**Lattice parameter c of Ta3AlCo8 (R3m) and the pressure required for a given value**

This entry determines, by calculations with PBE in VASP 6.6.1, the pressure that brings the lattice parameter c of Ta3AlCo8 (R3m) to 22.677 Å within 0.020 Å. The available runs are limited to the settings 0, 5, 10 and 15 GPa.

The initial run is made at 0 GPa and gives 23.153 Å. The last value was too high, and pressure usually shortens the lattice parameters. Accordingly, 10 GPa is tried next and yields 22.829 Å. The straight line through the two most recent results meets the target at about 14.7 GPa. The nearest possible setting is 15 GPa, and it gives 22.689 Å. This falls within the tolerance of the target, so the search ends.